### Screening sheets that contain selenium for a target interlayer binding energy

Which of 8 sheets that contain selenium has an interlayer binding energy of 0.20 J/m², within 0.01 J/m²? The interlayer binding energy is calculated with PBE+D3(BJ) in the unnamed code, one candidate at a time. Listed below is the layer spacing for each candidate, taken from earlier calculations.

```
candidate	form	layer spacing (Å)
InSe	parallel, Se over In	8.3252
GaInSe2	parallel, Se over In	8.1493
ZnSnSe2	parallel, Se over Se	8.5264
GeSeS	parallel, Se over Ge	5.9857
GaSe	parallel, Se over Se	8.5938
WSeS	parallel, S over Se	6.8365
HfSe2	parallel, Se over a deeper Se	6.1052
BiSbSe3	turned 180°, Se over Se	10.4932
```

Earlier results for sheets that contain selenium show that those with a larger layer spacing mostly have a lower interlayer binding energy. This guides the choice. With GaInSe2 as the starting point, the result is 0.30 J/m². Too high. Turning to a larger layer spacing, the next candidate is GaSe (8.5938 Å), which gives 0.20 J/m². This crystal is the one sought, matching 0.20 J/m². The search ends after two runs.